Which of 10 point defects in crystals that contain rubidium has a maximum gap near the Fermi level of 2.49 eV, within 0.20 eV? We calculate the maximum gap near the Fermi level one candidate at a time with PBEsol in the unnamed code.

The following table gives the change in volume per atom of the candidates, taken from earlier calculations.

<table>
<tr><th>candidate</th><th>crystal structure</th><th>defect</th><th>change in volume (%)</th></tr>
<tr><td>RbLaS2</td><td>R-3m</td><td>Se-doped, cell of 28 atoms</td><td>0.782</td></tr>
<tr><td>Cs3Rb3IBr2Cl3</td><td>Cmm2</td><td>Te-doped, cell of 36 atoms</td><td>1.015</td></tr>
<tr><td>RbCOF3</td><td>P2_1/c</td><td>Cs-doped, cell of 48 atoms</td><td>1.936</td></tr>
<tr><td>RbKAl2F8</td><td>Cmmm</td><td>Si-doped, cell of 24 atoms</td><td>3.829</td></tr>
<tr><td>Cs5RbCl6</td><td>P-3m1</td><td>S-doped, cell of 36 atoms</td><td>0.272</td></tr>
<tr><td>Cs3RbI2Br2</td><td>R-3m</td><td>Te-doped, cell of 32 atoms</td><td>0.039</td></tr>
<tr><td>RbMgF3</td><td>cubic perovskite</td><td>12.5% Sr</td><td>1.773</td></tr>
<tr><td>Rb3As5O9</td><td>P31m</td><td>Si-doped, cell of 34 atoms</td><td>−2.623</td></tr>
<tr><td>Rb2MnCl6</td><td>Fm-3m</td><td>O-doped, cell of 36 atoms</td><td>−0.706</td></tr>
<tr><td>RbBF4</td><td>Cmcm</td><td>Zn-doped, cell of 36 atoms</td><td>−0.241</td></tr>
</table>

Among point defects in crystals that contain rubidium, a larger change in volume per atom mostly goes with a larger maximum gap near the Fermi level, according to earlier results. This guides which candidate we try.

First comes Te-doped Cs3Rb3IBr2Cl3, with a result of 2.88 eV.

Since the value is too high, we try Se-doped RbLaS2, which has a smaller change in volume per atom (0.782 %). It gives 2.48 eV.

That makes this crystal the one we want, and we stop here.